Screening of crystals of space group C2/m by band gap

Calculations with HSE06 in VASP were performed for one candidate at a time, in order to identify among 14 crystals of space group C2/m one whose band gap is 4.9 eV, within 0.2 eV. Relaxation of the crystal structures had been carried out with PBE before these calculations.

For all candidates, the mean atomic mass is known in advance, as listed below.

```
candidate	mean atomic mass (u)
Ti3SiO8	25.0
Al5InN6	27.8
Pb5TeS4	129.2
SiGe4PbN8	45.6
K4AgAuSb2	88.1
LiPS3	26.8
NaLi2Bi3S6	71.3
MnH4Cl2O2	18.0
CsAuBr3	113.9
TiGe3O8	32.8
Pb3TeSe2	151.2
HfSiGe4N8	43.5
Sr2MgB2O6	28.8
Zr2HfTiS8	55.4
```

In the search, use was made of the tendency, seen in earlier results for crystals of space group C2/m, of a higher mean atomic mass to go mostly with a smaller band gap.

The calculation for Al5InN6, taken first, gave 4.6 eV.

As the value fell short of the target, MnH4Cl2O2, whose mean atomic mass is lower at 18.0 u, was calculated next and gave 5.0 eV.

With this, the sought crystal was found after two runs in total.